To find out which strain along [111] under uniaxial stress brought the volume per atom of La2Zr2O7 (Fd-3m) to 14.019 Å³ (within 0.006 Å³), I did a series of calculations in VASP with PBEsol. Runs were possible at -1, -0.5, 0, +0.5 and +1 % and at no other settings.

At 0 %, the first result was 14.071 Å³. Since stretching a crystal usually gives it more volume and the current value was too high, the next run went to −1 %. That run gave 14.007 Å³.

The target was bracketed by the runs at −1 % and 0 %. A run at −0.5 %, between those, gave 14.039 Å³. The target of 14.019 Å³ could not be reached with the available settings. It sat between the results for the adjacent settings −1 % and −0.5 %, neither of which was within the tolerance. −1 % was the closer one, at 14.007 Å³, and linear interpolation suggested about −0.81 %.

Below is the full list of runs, in the same order as they were made.

```
strain (%)  volume per atom (Å³)
0                         14.071
−1                        14.007
−0.5                      14.039
```